The question is which of 13 crystals that contain thallium reaches an effective hole mass of 0.30 mₑ to within 0.04 mₑ. Candidates are calculated one after another with r2SCAN in VASP. The minimum direct gap of each candidate is known from earlier calculations and is listed below.

```
candidate	structure	minimum direct gap (eV)
KTlBr2	P-3m1	3.714
Tl3AsS3	R3m	1.401
InTlB2O6	R-3	2.762
TlI	CsCl type	2.481
Tl2SiF6	Fm-3m	5.367
TaTl3O4	I-43m	3.162
CsTlBr3	Fm-3m	1.205
Tl2SnPbF6	P4/mmm	0.977
NaTlO2	R-3m	1.151
Y2Tl2S3O	Pm	2.169
Tl2CdSe2O6	R-3m	3.498
TlGeI3	Cmcm	2.011
MgZrTlIr	F-43m	1.268
```

Within crystals that contain thallium, the minimum direct gap and the effective hole mass have so far tended to rise together, those with a larger minimum direct gap mostly having a larger effective hole mass. This informs the selection. The search starts with TlGeI3, which gives 0.44 mₑ. The result exceeds the target. The next candidate therefore has a smaller minimum direct gap: Tl3AsS3 (1.401 eV), which gives 0.89 mₑ. The outcome for Tl3AsS3 runs counter to the expected tendency. Clearly more than the minimum direct gap matters here. The search is continued. Since the value lies above the target, Tl2SnPbF6 is chosen for its smaller minimum direct gap of 0.977 eV. Its result is 0.28 mₑ. This crystal is therefore the one sought, and no further candidates are examined.